In this exercise, the mean nearest-neighbour distance of 9 crystals of space group R3m is calculated one at a time with PBEsol in Quantum ESPRESSO 7.5 until one comes within 0.0200 Å of 2.2828 Å.

The following table gives the mean atomic mass, which is known in advance for all candidates:

<table>
<tr><th>candidate</th><th>mean atomic mass (u)</th></tr>
<tr><td>ZnRuAs2</td><td>79.07</td></tr>
<tr><td>Al2CuAg2</td><td>66.65</td></tr>
<tr><td>ZnPbSe2</td><td>107.63</td></tr>
<tr><td>ZrHf2PC</td><td>98.24</td></tr>
<tr><td>CaTiO2F2</td><td>26.32</td></tr>
<tr><td>VCu3Se3S</td><td>63.82</td></tr>
<tr><td>ZnCd4Te5</td><td>115.30</td></tr>
<tr><td>TiSiC2</td><td>24.99</td></tr>
<tr><td>TiNbGeC</td><td>56.35</td></tr>
</table>

For crystals of space group R3m, the mean atomic mass and the mean nearest-neighbour distance mostly rise together in earlier results, with a higher mean atomic mass going with a larger mean nearest-neighbour distance. The choice below follows this.

We start with Al2CuAg2. Its mean nearest-neighbour distance comes out as 2.6369 Å.

Since the result is too high, we pick a crystal with a lower mean atomic mass, namely TiSiC2 (24.99 u), and get 1.9272 Å.

The last two results, joined by a straight line, point to a mean atomic mass of about 45.86 u. Of those left, TiNbGeC with 56.35 u is nearest. It yields 2.2830 Å.

The search among the candidates therefore ends with this crystal, whose result lies within the tolerance.